### Locating a crystal with a specified formation energy among crystals that contain sodium

This search aimed to find, among 9 crystals that contain sodium, one whose formation energy came within 0.0900 eV/atom of -2.9681 eV/atom. Each candidate was calculated in turn with SevenNet-0 using SevenNet 0.13.0. The table below lists the mean nearest-neighbour distance of the candidates, as obtained in earlier calculations.

```
candidate,mean nearest-neighbour distance (Å)
Na3P (P6_3/mmc),2.9094
NaNb2HO6 (R3),1.7816
NaLiTaNbO6 (R3),1.9864
NaCrSe2 (R-3m),2.6742
NaLiHg (P-6m2),3.0472
Na3I2Cl (P-3m1),3.0853
Na4PtO4 (I4/m),2.1245
Na3CaLuSe4 (P-43m),2.8024
NaLaZr2O6 (Fm-3m),2.2553
```

In selecting candidates, I relied on the trend found earlier for crystals that contain sodium: those with a larger mean nearest-neighbour distance mostly showed a higher formation energy. For the first candidate, Na3I2Cl, the calculation gave a formation energy of -1.5317 eV/atom. The value exceeded the target, and NaLaZr2O6, whose mean nearest-neighbour distance of 2.2553 Å was smaller, was calculated next. It gave -3.0243 eV/atom. This was the crystal that had been sought, and the search ended there.